I looked for the pressure at which H2C9S2I2N2 (P-1) has an effective hole mass of 2.76 mₑ, allowing 0.05 mₑ either way, and used rVV10 in the unnamed code for every run. Runs can be done at 0, 2, 4 and 6 GPa and at no other setting.

At 2 GPa, the first run gave 2.65 mₑ.

The value is too low, and one run alone does not show the direction. A second run at 0 GPa gave 2.89 mₑ.

No setting met the tolerance. The target of 2.76 mₑ lies between the results for 0 GPa and 2 GPa, which are neighbouring settings, but neither result is close enough. The closer of the two is 2 GPa, at 2.65 mₑ. A straight line between the two results reaches the target at about 1.1 GPa.